The task: find the biaxial strain in the (001) plane at which Ba2ScNbO6 (Fm-3m) has a strain normal to the plane of -0.883 %, give or take 0.100 %. Calculations with PBEsol, run in VASP 6.6.1, will answer it. Before you choose, check which settings are available. The calculations exist only for -1.6, -0.8, +0.8 and +1.6 %.

To begin, a run at -1.6 % yields 1.003 %. So far the value is too high. Since a crystal that is stretched in a plane usually gets thinner across it, the next setting should lie on the side this points to, so we try +0.8 %. It gives -0.463 %. Using a straight line through the two latest results, the estimate is about +1.49 %. The closest setting we can use is +1.6 %, and it yields -0.899 %. This result is close enough to the target of -0.883 %, and the search stops here after three runs.